For PdSeS (Pca2_1), the share of Se replaced by Te is varied until the lattice parameter b reaches 5.6361 Å within 0.0100 Å, with each run calculated by PBEsol in VASP. The choice is limited to 0, 25, 50, 75 and 100 %, because runs were possible only at these settings.

At 100 %, the first calculation gives 5.9089 Å. With the first run at the limit of the range and its value too high, only the settings on the far side were left to try. 50 % came next and gave 5.7660 Å. From a straight line through the last two runs, the target should be reached near 5 %. The run at 0 %, the nearest available setting, gives 5.6325 Å. The result lies close enough to 5.6361 Å to count as a match, and the search stopped here.